At which biaxial strain in the (0001) plane does the density of AlGa3O6 (R3) come to 5.53 g/cm³, within 0.02 g/cm³? The following runs with PBE in VASP 6.6.1 settle this. Only the settings -1.5, 0, +1.5 and +3 % can be used for runs.

Our first setting is +3 %. The result is 5.43 g/cm³. The current value is too low. Since stretching a crystal usually lowers its density, the next setting has to lie on the side that corrects this, which is 0 %. It gives 5.66 g/cm³. From a straight line through the last two points, the target should lie near +1.7 %. The nearest setting we can use is +1.5 %, and it gives 5.54 g/cm³. That is close enough to 5.53 g/cm³ to fall within the tolerance, and the search stops after three runs.